This section searches 12 crystals that contain tin for a crystal with a band gap of 1.178 eV, to within 0.200 eV. Each candidate in turn is calculated in GPAW with GLLB-SC. The crystal structures had been relaxed beforehand with PBE.

Each candidate's mean atomic mass is known beforehand and appears in the table below.

```
candidate	mean atomic mass (u)
Mg4Si2GeSnN8 (P1)	28.55
MgHg3Sn2Se8 (C2)	106.80
SnPb2S4 (Ama2)	94.48
Ge2SnN4 (P2_1/m)	45.71
ZnSnAsP (I2_12_12_1)	72.50
SnPbSeS (R3m)	109.24
SrSnSe2 (R-3m)	91.07
Ge2SnTeS2 (P3m1)	75.95
CaSn2PbO6 (P4/mmm)	58.07
HfSnO4 (P-42_1m)	60.20
Hf3SnO8 (Cmmm)	65.18
SnO2 (Fd-3m)	50.24
```

In the search that follows, one guide is the trend seen earlier for crystals that contain tin: where the mean atomic mass is higher, the band gap is mostly smaller.

Calculated first, Hf3SnO8 has a band gap of 5.380 eV. The result lies above the target. The next candidate therefore has a higher mean atomic mass, namely SnPbSeS at 109.24 u, and gives 0.444 eV. According to a straight line through the two most recent results, the target corresponds to a mean atomic mass of about 102.69 u. Of the crystals not yet calculated, MgHg3Sn2Se8, with 106.80 u, lies nearest, and it gives 1.069 eV. The calculation for MgHg3Sn2Se8 gives 1.069 eV, which meets the target. In all, three runs were needed.